# Screening crystals that contain tantalum for a given formation energy

The goal is a crystal with a formation energy of -2.9438 eV/atom. A deviation of up to 0.1000 eV/atom is accepted. There are 9 crystals that contain tantalum to choose from. We calculate them one by one with PBEsol in CP2K.

We already know the mean atomic mass of every candidate. The values are listed here.

```
candidate          mean atomic mass (u)
Zr3TaC4 (Pm-3m)                   62.83
Ca2TaSbO6 (I4/m)                  47.89
SrTaZn4Sb4 (P2/m)                101.71
ZrTaSi4 (P2)                      64.09
TaAlO4 (I-4m2)                    45.32
TaAgO3 (R-3c)                     67.36
TaAl2N3O (Immm)                   41.85
TaNbSi2 (R-3m)                    82.51
LaTaO4 (P2/c)                     63.98
```

Earlier work on crystals that contain tantalum shows a trend. A higher mean atomic mass mostly comes with a higher formation energy. The next candidate is chosen with this in mind.

For TaNbSi2, the first candidate, the formation energy is -0.1605 eV/atom. Too high. The next candidate should have a lower mean atomic mass. TaAlO4, at 45.32 u, gives -2.9728 eV/atom. This crystal meets the target of -2.9438 eV/atom. No more candidates need testing.